Out of 8 crystals of space group Cm, we want one whose maximum zone-centre phonon frequency without LO shift comes to 436.39 cm⁻¹, with a tolerance of 10.00 cm⁻¹. The maximum zone-centre phonon frequency without LO shift is computed with PET-OMat-S+D3(BJ) in UPET, one candidate after another. The table below lists the bulk modulus of each candidate, taken from earlier calculations.

```
candidate     bulk modulus (GPa)
Ga8Te2Se3S3                29.17
Mg4Te3S                    39.93
BeCd5SeS5                  59.95
In8Te2Se3S3                26.41
Al3B2SbAs4                 79.50
Ga3In3Te2Se4               26.57
Mo2TeSeS2                  60.76
Al8Te2Se3S3                26.95
```

Within crystals of space group Cm, earlier results link the two properties. Crystals with a higher bulk modulus mostly have a higher maximum zone-centre phonon frequency without LO shift, and we pick the next candidate with this in mind.

The first candidate is Ga8Te2Se3S3, and its maximum zone-centre phonon frequency without LO shift comes out as 310.49 cm⁻¹. To bring the result up, we choose Mg4Te3S, whose bulk modulus of 39.93 GPa is higher. Its result is 316.06 cm⁻¹. Since the result is too low, the next candidate should have a higher bulk modulus. We take Mo2TeSeS2 (60.76 GPa) and get 431.96 cm⁻¹. This is the one we were looking for, found after three runs.